The search covers 8 crystals that contain gallium. The goal is a shear modulus of 23 GPa within 2 GPa, calculated for each candidate in turn with PET-MAD-S 1.6 in UPET.

For each candidate we already know the mean nearest-neighbour distance from previous calculations, as the table shows.

| candidate | structure | mean nearest-neighbour distance (Å) |
|---|---|---|
| Ga3SbAsP | P3m1 | 2.441 |
| SrAl2Ga2 | P-3m1 | 2.710 |
| AlGaIn4As6 | Cm | 2.557 |
| GaInTe2 | P4/mmm | 3.031 |
| Y6ZnGaC2 | Fm-3m | 2.632 |
| Ga5In3C6 | Pm | 2.042 |
| YSc2GaN4 | C2/m | 2.214 |
| ScTi4TaGa8 | C2/m | 2.617 |

For crystals that contain gallium, previous calculations show that mean nearest-neighbour distance and shear modulus mostly move in opposite directions. A larger mean nearest-neighbour distance thus points to a lower shear modulus, and we choose accordingly.

For Y6ZnGaC2, the first candidate, you obtain 57 GPa. That is too high, so the next candidate has a larger mean nearest-neighbour distance: GaInTe2, with 3.031 Å. It gives 22 GPa. That matches the target of 23 GPa, and the search ends after two runs.